Finding a wanted minimum direct gap within crystals that contain magnesium

The aim was to find which of 14 crystals that contain magnesium had a minimum direct gap of 6.578 eV, within 0.200 eV. The minimum direct gap was calculated for one candidate at a time with r2SCAN+D3(BJ)-ATM in the unnamed plane-wave code. For all candidates, the mean atomic mass was known beforehand:

```
candidate     structure  mean atomic mass (u)
MgGeP2            I-42d                    40
MgS            wurtzite                    28
MgCdS2            I-42d                    50
MgO            P4_2/mnm                    20
CaMg2ZnCd2S6         Cm                    48
NaMgGaO3           C2/c                    28
MgSiO3             Cmcm                    20
CaMg2ZnCd2O6         Cm                    40
MgZn2SeS2          P3m1                    50
Mg3CdSiSnO8         R3m                    33
MgCl2              R-3m                    32
MgCO3              R-3c                    17
MgCdTe2           I-42d                    98
Mg2VGaP4            I-4                    37
```

Earlier data on crystals that contain magnesium linked a higher mean atomic mass with a smaller minimum direct gap in most cases. This relation, limited to crystals that contain magnesium, directed the search. For MgO, the first candidate, the result was 4.215 eV. Too low. A lower mean atomic mass was sought, and MgCO3, at 17 u, gave 6.427 eV. This crystal met the target, so the search stopped here.